# Adjustment of the biaxial strain in the (0001) plane for a chosen volume per atom of MoS2 (P6_3/mmc)

The question here is at which biaxial strain in the (0001) plane the volume per atom of MoS2 (P6_3/mmc) reaches 16.4 Å³, within 0.1 Å³. I answered it with PBE+D3(BJ) calculations in GPAW 26.7.0. Only a fixed set of settings could be run, namely -3, -1.5, 0, +1.5 and +3 %.

The first run, at 0 %, gave 17.3 Å³. It is known that stretching a crystal usually gives it more volume. Because the current value was too high, this pointed to -1.5 % as the next setting, and the run there gave 16.8 Å³. According to a linear estimate, the target lies at about -2.7 %. The run at -3 %, as close to this as the settings allow, gave 16.4 Å³. Since this value lies within the tolerance, no further runs were needed, and the search took three runs in total.